We search 12 crystals that contain titanium for a mean nearest-neighbour distance of 2.11 Å, within 0.03 Å, calculating one candidate after another with MACE-MPA-0 in MACE. This table gives the known mean atomic mass for every candidate.

| candidate | structure | mean atomic mass (u) |
|---|---|---|
| ZrHfTi2O8 | Cm | 41.1 |
| MgHfTiO5 | Amm2 | 41.3 |
| BaMgZrTiO6 | F-43m | 39.7 |
| TiSi5N8 | I-4 | 21.5 |
| Ti7IrSi8 | Pm | 47.0 |
| TiMo5 | P2/m | 87.9 |
| Ti5Te4 | I4/m | 83.3 |
| TiCo3Pt3Mo | P-4m2 | 113.2 |
| TiNbO4 | P2_1 | 34.1 |
| TiMnCu2S4 | I-42m | 44.8 |
| Hf3TiC3N | R3m | 79.2 |
| Ti5Te8 | C2/m | 96.9 |

Earlier results for crystals that contain titanium show that those with a higher mean atomic mass mostly have a larger mean nearest-neighbour distance. We use this to choose the next candidate. We start with Ti7IrSi8: 2.46 Å. Too high. We move to a lower mean atomic mass and take TiSi5N8, with 21.5 u, which gives 1.76 Å. A linear estimate through the last two points suggests a mean atomic mass near 34.2 u. TiNbO4, with 34.1 u, is the nearest candidate left, and it gives 2.04 Å. The linear estimate from the last two results is a mean atomic mass of about 37.2 u. Of those left, BaMgZrTiO6 is nearest at 39.7 u: 2.16 Å. Look at the interval first. The rule and the results put the wanted mean atomic mass between 34.1 u and 39.7 u. Then look at what is still untried: none of it lands in that interval. That leaves BaMgZrTiO6 as the closest result, at 2.16 Å, after four runs.